Which of 12 crystals of three elements has a formation energy of -0.6411 eV/atom, within 0.0500 eV/atom? To find out, the formation energy is calculated with PBEsol in the unnamed code, one candidate at a time. From earlier calculations, the mean nearest-neighbour distance of each candidate is already known:

| candidate | structure | mean nearest-neighbour distance (Å) |
|---|---|---|
| TiSiC2 | R3m | 1.9273 |
| Li2GeC | P6_3/mmc | 2.2715 |
| CdHgO2 | P3m1 | 2.2067 |
| AgAuSn | R3m | 2.8327 |
| Ga2CdO4 | I-4 | 1.8948 |
| Nb4CN2 | I4/mmm | 2.1380 |
| Ti3MoC4 | I4/mmm | 2.1369 |
| In2BSb3 | Imm2 | 2.4656 |
| TaCrN2 | R-3m | 2.0925 |
| Ga3InTe4 | I-42m | 2.8465 |
| Ta2WGe3 | Cmcm | 2.5514 |
| InAlN2 | Pmc2_1 | 1.9580 |

A pattern from earlier results for crystals of three elements helps here: those whose mean nearest-neighbour distance is larger mostly have a formation energy that is higher.

We begin with Nb4CN2. Its formation energy comes out as -0.9908 eV/atom. The value is below the target, so the next choice is Li2GeC, with a larger mean nearest-neighbour distance of 2.2715 Å, and it gives 0.7468 eV/atom. That is too high, so the next candidate should have a smaller mean nearest-neighbour distance: CdHgO2, at 2.2067 Å. It gives -0.6167 eV/atom. This is the crystal the search was looking for, found after three runs.